This search varies the strain along [100] under uniaxial stress for TiTaSi2Ge2 (F222). The target is a density of 7.769 g/cm³, give or take 0.005 g/cm³. The calculations use PET-OMat-S in UPET 0.3.1. Runs are possible only at -2.25, -1.5, -0.75 and 0 %.

The first run, at 0 %, gives 7.733 g/cm³. The current value is too low. The next setting follows from physics, because stretching a crystal usually lowers its density. We choose -1.5 %. It yields 7.804 g/cm³. The last two runs, joined by a straight line, hit the target near -0.76 %. The closest available setting is -0.75 %, which gives 7.768 g/cm³. This is within the tolerance of the target, 7.769 g/cm³. The search ends here, after three runs.